### Which of the crystals that contain nickel has the wanted formation energy?

Among 15 crystals that contain nickel, I look for one with a formation energy of -0.189 eV/atom, allowing 0.030 eV/atom either way. Each candidate is calculated separately with PBEsol in VASP.

Earlier calculations give the mean nearest-neighbour distance of each candidate, listed in the table below.

| candidate | mean nearest-neighbour distance (Å) |
|---|---|
| Al3NiPtRu (C2/m) | 2.5469 |
| NiPtSi (P-62m) | 2.3870 |
| Al10NiW (P312) | 2.7301 |
| FeNiPdPt (R3m) | 2.5257 |
| Ni2Pt2RhRu (C2) | 2.6017 |
| CoNiIrSi6 (P3m1) | 2.3164 |
| FeNi (C2/m) | 2.4247 |
| Cr2NiS4 (spinel) | 2.2019 |
| Co3NiSi4 (R3) | 2.3057 |
| Ni4Hg3Si3 (Pm) | 2.4034 |
| BaHfAl6Ni4 (P6/mmm) | 2.5652 |
| CoNiSi (Pnma) | 2.2836 |
| Ni2CuAg (F-43m) | 2.5124 |
| Fe2Ni3Pt3 (Pmmm) | 2.5572 |
| Mn5Ni2Pt3 (P4/mmm) | 2.5842 |

Within crystals that contain nickel, the earlier data show that a larger mean nearest-neighbour distance usually means a higher formation energy. This guides which crystal I look at next.

For NiPtSi, the first crystal I calculate, the result is -0.620 eV/atom. The value falls short of the target, so I move to Mn5Ni2Pt3, whose mean nearest-neighbour distance of 2.5842 Å is larger. The calculation gives -0.129 eV/atom. From the last two results, a straight line suggests a mean nearest-neighbour distance near 2.5601 Å. I take Fe2Ni3Pt3, the nearest of those left at 2.5572 Å, and obtain -0.166 eV/atom. This is the crystal I was looking for, so the search ends here.